This search uses PBEsol in the unnamed plane-wave code to find out at which share of Na replaced by Li the density of NaRhO2 (R-3m) comes to 6.328 g/cm³, within 0.010 g/cm³. The available settings are limited to 0, 33.3, 66.7 and 100 %.

We start at 33.3 %, which gives 6.149 g/cm³. The result falls short of the target. To see which way to go, a second run at 0 % follows, giving 6.126 g/cm³. Since the last step made things worse, we switch to 66.7 %, on the opposite side. The result is 6.210 g/cm³. Still not far enough, although the direction was right. At 100 %, the result is 6.323 g/cm³. Close enough to 6.328 g/cm³, so no further runs are needed.